At which strain along [100] under uniaxial stress does the volume per atom of ZrTi4N5 (I4/m) reach 9.719 Å³, within 0.020 Å³? This is determined by calculations with PBEsol in the unnamed plane-wave code. No settings other than -4.5, -3, -1.5 and 0 % were considered in the calculations.

The search is started at 0 %, where 9.853 Å³ is obtained. The next run used -1.5 %, which gave 9.768 Å³. This setting was chosen on the side indicated by physics, since stretching a crystal usually gives it more volume and the preceding value was too high. A linear estimate through the last two results gives about -2.4 %. The closest available setting, -3 %, is used next and yields 9.684 Å³. Although 9.719 Å³ is bracketed by the results for -3 % and -1.5 %, which are neighbouring settings, neither result is close enough to it. No finer setting is available. The best result is 9.684 Å³, for -3 %, and linear interpolation puts the target at about -2.4 %.